The search covers 8 crystals of space group P3m1 that contain selenium and looks for a mean nearest-neighbour distance of 2.6513 Å ± 0.0200 Å. Each candidate gets its own vdW-DF calculation in SIESTA. The following list shows the mean atomic mass, known for all candidates.

| candidate | mean atomic mass (u) |
|---|---|
| CdHgSeS | 106 |
| ZrCdSeC | 74 |
| MgCdSeS | 62 |
| ZnHg3Se2S2 | 111 |
| ZnCdSeS | 72 |
| CaZrSeC | 56 |
| MgCdSe2 | 74 |
| MgZrSeC | 52 |

Earlier results on crystals of space group P3m1 that contain selenium guide the selection. Where the mean atomic mass is higher, the mean nearest-neighbour distance is mostly larger as well. The search begins with MgZrSeC, whose mean nearest-neighbour distance is 2.2435 Å. The value is too low. Next comes CdHgSeS, with a higher mean atomic mass of 106 u, and it gives 2.6463 Å. This is the crystal sought. The search takes two runs in all.